The aim is to identify, among 11 sheets that contain phosphorus, a crystal with a band gap within 0.1 eV of 0.4 eV. The band gap is obtained with PBE in CP2K for a single candidate at a time.

Earlier calculations provide the mean nearest-neighbour distance for every candidate. These values are given in the following table.

| candidate | mean nearest-neighbour distance (Å) |
|---|---|
| P2Te2Se | 2.74 |
| AlPS4 | 2.11 |
| TaPBr | 2.55 |
| ZrPbPBr | 2.70 |
| Al3P2N | 1.97 |
| TaNbIn2P4Cl4 | 2.49 |
| P2O3 | 1.65 |
| B3PN2 | 1.54 |
| Ta4PSe | 2.67 |
| AlBP2 | 1.97 |
| CoPS4 | 2.10 |

The choice follows a trend seen in earlier results for sheets that contain phosphorus, in which a larger mean nearest-neighbour distance mostly goes with a smaller band gap.

The search begins with AlBP2. Its band gap is calculated to be 1.7 eV.

The value lies above the target. The search therefore turns to TaNbIn2P4Cl4, whose mean nearest-neighbour distance of 2.49 Å is larger, and obtains 0.4 eV.

This crystal is the one sought, and the search concludes after two runs.